Among 10 crystals that contain aluminium, I wanted to find one with an effective electron mass of 0.484 mₑ, allowing 0.020 mₑ. Rather than calculating all of them, I computed the effective electron mass with r2SCAN in GPAW 26.7.0 for one candidate after another.

The table below gives the minimum direct gap for each candidate, as obtained in earlier calculations.

```
candidate            structure  minimum direct gap (eV)
AlGaCu2Se2S2                C2                     1.30
Al2Se3                      R3                     1.69
Al4Sb3As                 I-42m                     1.43
SrHfAl2O6                  R32                     4.35
AlIn3N4                   C2/m                     1.68
YAlO3         cubic perovskite                     4.00
ScAlCdTe4                  I-4                     1.86
Sc2AlInN4                 P4mm                     0.84
YAl3O6                      R3                     5.92
Lu2ScAlO6                 I4/m                     4.19
```

Earlier results for crystals that contain aluminium show that those with a larger minimum direct gap mostly have a larger effective electron mass. I use this to guide the choice of the next candidate.

I began with Al4Sb3As, for which the effective electron mass comes out as 0.248 mₑ. Too low. The next choice is therefore YAlO3, with a larger minimum direct gap of 4.00 eV. Its result is 0.473 mₑ. I stop here, since this crystal meets the target of 0.484 mₑ.